Search among films with (110) faces for a target ionisation energy

Using r2SCAN in VASP, we searched among 10 films with (110) faces for one whose ionisation energy is 7.2 eV, allowing a deviation of 0.1 eV, and calculated the candidates one by one. Before these calculations, the crystal structures had been relaxed with PBEsol.

Earlier calculations have already given the band gap for every candidate, and these values are collected in the following table.

```
candidate      crystal structure             film  band gap (eV)
PbS(110)               rock salt           14.6 Å           0.21
CdS(110)               rock salt           17.2 Å           0.33
AlAs(110)            zinc blende            6.0 Å           0.52
BaAlAgH6(110)              F-43m           10.8 Å           1.01
Ta2O5(110)                  Cmmm           11.1 Å           2.84
CdO(110)             zinc blende            5.4 Å           1.03
SnC(110)             zinc blende  7.1 Å, H-capped           2.45
AgGaS2(110)                I-42d            4.0 Å           2.90
BaZnF4(110)               Cmc2_1            4.0 Å           5.65
KF(110)                rock salt            9.4 Å           5.52
```

For films with (110) faces, previous results indicate that the ionisation energy tends to be higher where the band gap is larger, and the choice of the next candidate followed this trend.

1. The search opened with PbS(110), which gave 4.3 eV.
2. Since the value lay below the target, the next candidate was KF(110), which has a larger band gap of 5.52 eV, and its calculation returned 5.9 eV.
3. The result was too low. We therefore chose a candidate with a larger band gap, BaZnF4(110) with 5.65 eV, and obtained 7.2 eV.

The search therefore stopped with this crystal as the one being looked for.